Which biaxial strain in the (010) plane gives PdPtSi2 (P2_1/m) the wanted mean nearest-neighbour distance

The target is a mean nearest-neighbour distance of 2.421 Å for PdPtSi2 (P2_1/m), within 0.001 Å, and the setting to find is the biaxial strain in the (010) plane. The runs used PET-OMat-S in UPET 0.3.1. The available settings for runs are -3, -2, -1 and 0 %, and no others.

At 0 %, the first run gives 2.439 Å. The value so far is too high. Since stretching a crystal usually moves its atoms apart, the next run was -1 %, which gave 2.431 Å.

A linear estimate through the last two runs gives about -2.3 %. -2 % is the nearest setting there, with 2.425 Å. A straight line through the last two runs reaches the target at about -2.7 %. The nearest available setting is -3 %, which gives 2.421 Å. This lies within the tolerance of the target, which ends the search.

All runs described above are listed below in the order they were made.

```json
[
  {"strain (%)": 0, "mean nearest-neighbour distance (Å)": 2.439},
  {"strain (%)": -1, "mean nearest-neighbour distance (Å)": 2.431},
  {"strain (%)": -2, "mean nearest-neighbour distance (Å)": 2.425},
  {"strain (%)": -3, "mean nearest-neighbour distance (Å)": 2.421}
]
```